The aim here is to find the biaxial strain in the (0001) plane at which HfSnS4 (P3m1) has a density of 5.434 g/cm³, to within 0.020 g/cm³. The runs were done with PET-OMat-S+D3(BJ) in UPET. Calculations are available only at the following settings: -2, -1, 0, +1 and +2 %.

At 0 %, the starting point, the result is 5.294 g/cm³. The value so far is too low. Since stretching a crystal usually lowers its density, the next setting to try is -2 %, which gives 5.446 g/cm³. This is within the tolerance of the target, so the search stops here after two runs.